Suppose we need the mean nearest-neighbour distance of Sc3AlGa2N6 (Cm) to be 1.939 Å, within 0.002 Å. We find the pressure that achieves this by calculating with PBE in the unnamed plane-wave code at one setting after another. Runs were not possible at arbitrary settings. We could use 0, 4, 8, 12 and 16 GPa and no others.

We begin at 0 GPa and obtain 1.987 Å. The result so far is too high. Since pressure usually brings the atoms closer together, the next setting should lie on the side that corrects this, so we ran 4 GPa, which gave 1.973 Å. Drawing a straight line through the last two results, we expect the target near 13.7 GPa. We take the closest setting we can, 12 GPa, and get 1.948 Å. A linear estimate from the last two runs puts the target at roughly 14.9 GPa. The nearest setting available is 16 GPa, and the run there yields 1.939 Å. This result meets the target within the tolerance, so we stopped the search at this point.